**The volume per atom of Zr2Fe3Ge (P6_3/mmc) and the strain along [0001] under uniaxial stress that delivers it**

The aim here is to find the strain along [0001] under uniaxial stress at which Zr2Fe3Ge (P6_3/mmc) has a volume per atom of 15.027 Å³, give or take 0.009 Å³, using calculations with SevenNet-0 in SevenNet. The calculations can only be run at a fixed set of settings, however: 0, +1, +2 and +3 %.

The first run, at 0 %, gives 14.973 Å³.

At this point the value is too low. It is well established that stretching a crystal usually gives it more volume, so +2 % is the sensible next step. It gives 15.084 Å³.

The linear estimate from the two latest runs is about +1.0 %. Running at +1 %, the nearest possible setting, gives 15.028 Å³.

The result is within the tolerance, so the search finishes after three runs.